Screening films with (001) faces that contain iodine for a target electron affinity

The search is for a crystal among 9 films with (001) faces that contain iodine whose electron affinity is 1.77 eV within 0.10 eV. Calculations with PBEsol in VASP 6.6.1 are done for one candidate at a time.

For each candidate, mean nearest-neighbour distance is already known from earlier calculations and is listed here:

| candidate | crystal structure | film | mean nearest-neighbour distance (Å) |
|---|---|---|---|
| LiI(001) | – | 15 Å, Li at the surface | 2.877 |
| NaIO4(001) | I4_1/a | 11.7 Å | 1.904 |
| Na2Li3I5(001) | – | 15 Å, Na at the surface | 2.947 |
| CaI2(001) | Pnnm | 4.5 Å | 3.003 |
| KI(001) | rock salt | 14.0 Å | 3.486 |
| PtI2(001) | P2_1/c | 6.7 Å | 2.606 |
| Cd2P3I(001) | C2/c | 3.7 Å | 2.428 |
| Li3Cu2I5(001) | – | 15 Å, Cu at the surface | 2.747 |
| Li3Ag2I5(001) | – | 15 Å, Ag at the surface | 2.925 |

Earlier results for films with (001) faces that contain iodine indicate that those with a larger mean nearest-neighbour distance mostly have a smaller electron affinity, and the choice was guided by this.

Li3Cu2I5(001) was calculated first and gives 4.40 eV.

Too high a value is obtained, so the search moves to a larger mean nearest-neighbour distance. KI(001), at 3.486 Å, gives 1.77 eV.

The result lies within tolerance, so this is the crystal being searched for.